Which of 8 crystals that contain antimony reaches a band gap of 0.28 eV, within 0.06 eV? We answer by computing candidates in turn with PBEsol+D3 in GPAW 26.7.0. Structural relaxation preceded these calculations and used PBE+D3(BJ). The mean atomic mass is already known for every candidate, as listed below.

```json
[
  {"candidate": "SbI3Cl3F5 (P1)", "mean atomic mass (u)": 58.7},
  {"candidate": "InSb3Te5Se (Cm)", "mean atomic mass (u)": 119.7},
  {"candidate": "In2BiSb (P4mm)", "mean atomic mass (u)": 140.1},
  {"candidate": "SbI3ClF7 (P1)", "mean atomic mass (u)": 55.9},
  {"candidate": "Bi2Sb2Te3Se3 (Cm)", "mean atomic mass (u)": 128.1},
  {"candidate": "InBi2SbTe6 (Cm)", "mean atomic mass (u)": 142.0},
  {"candidate": "Bi4Sb4TeSe6S5 (Pm)", "mean atomic mass (u)": 104.2},
  {"candidate": "Sb3As5O12 (P1)", "mean atomic mass (u)": 46.6}
]
```

Earlier results for crystals that contain antimony show that a higher mean atomic mass mostly goes with a smaller band gap. This trend guides the choice of candidates.

1. The first candidate is InBi2SbTe6. Its band gap comes out as 0.00 eV.
2. Since the value is below the target, we try Bi2Sb2Te3Se3, with a lower mean atomic mass of 128.1 u. This gives 0.20 eV.
3. We draw a straight line through the last two results. It places the target near a mean atomic mass of 122.5 u. The nearest remaining candidate, InSb3Te5Se at 119.7 u, gives 0.00 eV.
4. Contrary to the trend, InSb3Te5Se takes us further from the target. This shows that the mean atomic mass does not decide everything. We continue. Since the value is below the target, we try Bi4Sb4TeSe6S5, with a lower mean atomic mass of 104.2 u. This gives 0.31 eV.

This lies within the tolerance, so this crystal is the one looked for.